Finding a crystal with a chosen minimum direct gap among crystals of space group P4/mmm that contain fluorine

We have 12 crystals of space group P4/mmm that contain fluorine. We want one with a minimum direct gap of 6.9 eV, give or take 0.2 eV. Each candidate is calculated in turn, using PBEsol in GPAW 26.7.0.

The table below lists the volume per atom for each candidate. These values come from earlier calculations.

| candidate | volume per atom (Å³) |
|---|---|
| SrCdF4 | 14.410 |
| RbMg2TlF6 | 13.472 |
| CsAgF2 | 20.748 |
| K2PtF4 | 18.085 |
| Tl2BrF | 29.999 |
| K2NaBiF6 | 18.714 |
| SrCaF4 | 14.624 |
| NbO2F | 14.964 |
| Na4H3F | 13.310 |
| TaO2F | 15.150 |
| RbNaMg2F6 | 12.673 |
| Cs2BrF | 39.101 |

Here a rule from crystals of space group P4/mmm that contain fluorine helps. As the volume per atom goes up, the minimum direct gap mostly goes down in these crystals. We choose accordingly.

1. First up: Cs2BrF. We get a minimum direct gap of 4.3 eV.
2. With the result below the target, the search moved to Tl2BrF, whose volume per atom is smaller at 29.999 Å³, and obtained 1.2 eV.
3. The value for Tl2BrF went the wrong way. A rule of thumb is only a tendency. Clearly the volume per atom is not the whole story. We keep searching. To bring the value up, the next candidate has a smaller volume per atom: RbNaMg2F6 (12.673 Å³). The result is 6.9 eV.

This is close enough. RbNaMg2F6, with 6.9 eV, meets the target. We needed three runs.